Calculations with RPBE in SIESTA 5.4.2 are run on one candidate at a time to find which of 14 crystals of space group P4/mmm has a volume per atom of 15.293 Å³, within 0.200 Å³. For every candidate, the mean atomic mass is known in advance and is listed in the following table.

| candidate | mean atomic mass (u) |
|---|---|
| TiPbSeO2 | 73.2 |
| RbLaTi2O6 | 41.6 |
| MnFePt6 | 160.2 |
| YScN2 | 40.5 |
| Al2CoRh | 54.0 |
| Pt6PbSb | 187.4 |
| RuW | 142.5 |
| HfTiN2 | 63.6 |
| NiIr | 125.5 |
| AgAu | 152.4 |
| NiPtRu2 | 114.0 |
| ZnCdO2 | 52.4 |
| Zr4Cu3Ir | 93.5 |
| Co2PtRuSi8 | 53.2 |

Among crystals of space group P4/mmm, earlier results indicate that a higher mean atomic mass mostly goes with a larger volume per atom, so the search was steered by the mean atomic mass of each candidate. The search starts with NiPtRu2, whose volume per atom comes out at 13.886 Å³. Being below the target, this calls for a higher mean atomic mass. The next candidate is therefore RuW, whose mean atomic mass of 142.5 u leads to 15.250 Å³. With this the search ended, since this crystal meets the target of 15.293 Å³, after two runs in total.